**Selecting one of the crystals of three elements by its formation energy**

The question is which of the 12 crystals of three elements reaches a formation energy of -0.7975 eV/atom within 0.1000 eV/atom. Each candidate gets its own calculation with SevenNet-l3i5+D3(BJ) in SevenNet. The table below gives the volume per atom of each candidate, taken from earlier calculations.

```
candidate         volume per atom (Å³)
YAlN2 (P3m1)                      14.2
Ga3InSe4 (P3m1)                   25.7
RbClO3 (R3m)                      17.8
YGaO3 (R32)                       12.2
GaIn5Sb6 (Cm)                     34.0
ZnHgSe2 (P6_3mc)                  26.0
TiSiO4 (R-3m)                     20.5
Ba2HfO4 (I4/mmm)                  16.8
CaSnO2 (P4mm)                     17.6
Cd3HgTe4 (P-43m)                  34.9
ScInTe3 (Cm)                      29.4
SiGeO4 (F-43m)                    19.0
```

Earlier results on crystals of three elements give a trend. Where the volume per atom is larger, the formation energy is mostly higher. The choice of candidate follows it.

The search starts with TiSiO4, whose formation energy is -2.7847 eV/atom. The result is below the target, so a crystal with a larger volume per atom comes next. This is Cd3HgTe4, with 34.9 Å³. Its result is -0.2977 eV/atom. By a straight line through the last two results, the target lies near a volume per atom of 32.0 Å³. GaIn5Sb6 comes closest among the rest (34.0 Å³) and gives -0.0399 eV/atom. The rule of thumb fails for GaIn5Sb6, since the result moved away from the target. More than the volume per atom plays a role. The search goes on. Over target, so smaller volume per atom next. Candidate ScInTe3, volume per atom 29.4 Å³. Result: -0.7196 eV/atom. This crystal meets the target of -0.7975 eV/atom. The search stops here.